Finding the biaxial strain in the (0001) plane at which Ga2SbAs (P3m1) reaches a given volume per atom

Calculations with PBE in Quantum ESPRESSO are used to find a biaxial strain in the (0001) plane for Ga2SbAs (P3m1). At that setting, the volume per atom should equal 28.195 Å³ within 0.070 Å³. The choice of setting is limited. A run can be made at 0, +1, +2 and +3 % only.

We begin at 0 %. The result is 26.889 Å³. The current value is too low. We recall that stretching a crystal usually gives it more volume. This points to +2 % as the next setting, and the calculation gives 27.785 Å³. The last two runs define a straight line. It meets the target at roughly +2.9 %. The closest setting available is +3 %, with a result of 28.220 Å³. The result is close enough to 28.195 Å³. The search is complete after three runs.